# How the share of Pt replaced by Ag can be chosen to give PtSi (Pnma) a required lattice parameter c

This section shows how the share of Pt replaced by Ag needed for a lattice parameter c of 5.99 Å in PtSi (Pnma) can be found by calculation. We accept a deviation of 0.01 Å and use PET-MAD-S 1.6 in UPET. In the present case, a calculation can be run at 0, 6.25, 12.5 and 25 % only.

The first run, at 0 %, gives 5.95 Å. With the first run at an end of the range and its result too low, the remaining candidates lie on one side. 6.25 % is run next and gives 5.97 Å. A straight line through the last two results reaches the target at about 12.5 %. The nearest available setting is 12.5 %, which gives 5.99 Å. Since this value is close enough to the target of 5.99 Å, the search is complete. It took three runs.